The question addressed by these PBEsol calculations in GPAW is at which biaxial strain in the (001) plane the mean nearest-neighbour distance of TaW2Mo (P2/m) equals 2.6954 Å, within a tolerance of 0.0020 Å. Runs can be performed at 0, +0.75, +1.5 and +2.25 %, and at no settings in between.

Starting from 0 %, the first result is 2.7383 Å. The opening run sat at one end of the available settings, and the value it produced was too high. The remaining candidates all lie on one side, so +1.5 % comes next. Its result is 2.7092 Å. A straight line through the last two runs reaches the target at about +2.21 %. The nearest available setting is +2.25 %, which gives 2.6959 Å. That value is close enough to the target of 2.6954 Å, and no further runs are needed.